We look for the share of Sn replaced by Si that brings the maximum zone-centre vibration frequency of SnC (zinc blende) to 687.92 cm⁻¹, with a tolerance of 8.00 cm⁻¹. The calculations use PBEsol as implemented in VASP 6.6.1. The calculations are limited to a fixed set of settings, namely 0, 25, 50, 75 and 100 %.

The search begins at 50 %, with a result of 711.32 cm⁻¹.

Since the result is too high and the direction is not yet known, a second run at 100 % is needed. It yields 812.16 cm⁻¹.

The result went in the wrong direction. A run at 0 %, on the other side, gives 629.97 cm⁻¹.

A straight line through the last two runs reaches the target at about 32 %. The nearest available setting is 25 %, which gives 691.53 cm⁻¹.

Since this lies within the tolerance, no further runs are needed.

For reference, every run described above is collected in the following table, in the order it was carried out.

```
share replaced (%)  max. vibration at Γ (cm⁻¹)
50                                      711.32
100                                     812.16
0                                       629.97
25                                      691.53
```